# Search among crystals with the Heusler structure for a target Debye temperature

Among 11 crystals with the Heusler structure, the search looks for a Debye temperature of 316.31 K, allowing 8.00 K. Each candidate is calculated separately with PBE in SIESTA.

Each candidate has a volume per atom from earlier calculations. These are listed below.

\begin{tabular}{lr}
\hline
candidate & volume per atom (Å³) \\
\hline
Li2LaCd & 23.29 \\
ZrAlCu2 & 15.22 \\
LuMgZn2 & 18.69 \\
Li2LaAl & 21.56 \\
TaAlRu2 & 14.84 \\
Li2LaGa & 20.68 \\
TiAlRu2 & 14.18 \\
Al2FeRh & 12.76 \\
Li2LaIn & 23.01 \\
ZrCu2Hg & 16.16 \\
LiAl2Rh & 13.89 \\
\hline
\end{tabular}

Previous results on crystals with the Heusler structure indicate that the Debye temperature is mostly lower when the volume per atom is larger. This trend directs the search. The calculation for Li2LaCd comes first and yields 207.59 K. The value is too low. The candidate LuMgZn2 has a smaller volume per atom, 18.69 Å³, and its result is 320.66 K. This matches 316.31 K within the tolerance. The search ends here.